**Selecting a crystal from crystals of space group P2/m by its mean nearest-neighbour distance**

In this section I try to find which of 13 crystals of space group P2/m has a mean nearest-neighbour distance of 2.7354 Å to within 0.0300 Å, calculating the mean nearest-neighbour distance of one candidate after another with PET-OMAD-S in UPET 0.3.1. Since the mean atomic mass is already available for every candidate, it is given in the following table.

```
candidate,mean atomic mass (u)
YAlIn2N4,50.2
Nb3Ag,96.6
Zr4Si3Ge,65.2
YAl2InN4,39.2
TaNbO5,50.6
PtSnSe4,104.9
Ti2SiGe,49.1
PtSnTe4,137.4
La4H3N3,60.1
AlNiCu2,53.2
MgSnPb4Se4S2,112.7
PtSnS4,73.7
CsKPtC2,78.2
```

Since earlier results for crystals of space group P2/m show that a higher mean atomic mass generally comes with a larger mean nearest-neighbour distance, this was used as a guide in the search.

1. Starting with Ti2SiGe, the mean nearest-neighbour distance comes out as 2.6031 Å.
2. As this is too low, a crystal with a higher mean atomic mass was needed, so La4H3N3 (mean atomic mass of 60.1 u) came next and gave 2.3891 Å.
3. Against the rule of thumb, La4H3N3 moved the result further from the target, which shows that the mean atomic mass alone does not decide the outcome, and the search goes on. Since the result is too low, I chose a crystal with a higher mean atomic mass next, namely Nb3Ag (96.6 u), and it gives 2.7428 Å.

This meets the target: Nb3Ag gives 2.7428 Å, after three runs in total.